Sought: which of 16 crystals of space group R-3m that contain oxygen has a density of 5.95 g/cm³, within 0.30 g/cm³. The density is calculated with PBEsol in VASP 6.6.1, one candidate at a time.

For guidance, the already known mean atomic mass of every candidate is tabulated below.

| candidate | mean atomic mass (u) |
|---|---|
| BaSrZrHfO6 | 59 |
| Zn2Al3GaO8 | 29 |
| YAl2CNO | 31 |
| Co4CuPt3O8 | 63 |
| Fe7O8 | 35 |
| Mg2ZnCdO4 | 36 |
| CuPtO2 | 73 |
| Re3O4 | 89 |
| MgGeO2 | 32 |
| K2MgC2O6 | 20 |
| ScAl3Cu2O8 | 27 |
| NaMn4O8 | 29 |
| ZnNiO2 | 39 |
| YZnPO | 50 |
| Ba2Ga2HgO6 | 65 |
| Na2Li2SO | 18 |

The choice was guided by earlier results for crystals of space group R-3m that contain oxygen: where the mean atomic mass is higher, the density is mostly higher as well.

K2MgC2O6 is calculated first. Its density comes out as 2.80 g/cm³. Below target, so the next candidate has a higher mean atomic mass: ZnNiO2 at 39 u, giving 6.96 g/cm³. The last two results, joined by a straight line, point to a mean atomic mass of about 34 u. Nearest among those left is Fe7O8 (35 u), which gives 5.90 g/cm³. This crystal is the one sought, and the search ends.